Crystals of space group Fm-3m: a search by volume per atom

Which of these 8 crystals of space group Fm-3m has a volume per atom of 11.48 Å³, within 0.80 Å³? We calculate the volume per atom for one candidate at a time, using PBE in the unnamed code. The table below lists the mean atomic mass of each candidate, which we already know.

| candidate | mean atomic mass (u) |
|---|---|
| LiGe6As8 | 69.47 |
| Sr | 87.62 |
| CaB3 | 18.13 |
| NaYCl6 | 40.57 |
| CsSi6P8 | 36.61 |
| Rb2MgGaC6N6 | 26.32 |
| RbAl3 | 41.60 |
| AgSiBr6 | 76.92 |

Earlier results tell us something useful about crystals of space group Fm-3m: when the mean atomic mass is higher, the volume per atom is mostly larger as well. This guides which candidate we pick.

First we calculate AgSiBr6 and get a volume per atom of 36.35 Å³. Too high. So we look for a lower mean atomic mass and choose RbAl3, at 41.60 u. Its result is 23.94 Å³. That is too high, so next we try a crystal with a lower mean atomic mass: Rb2MgGaC6N6, whose mean atomic mass is 26.32 u. It gives 20.38 Å³. To bring the value down, we go to a crystal with a lower mean atomic mass: CaB3, at 18.13 u. This gives 10.95 Å³. This is the one we were after, with the target of 11.48 Å³ met, and the search ends after four runs.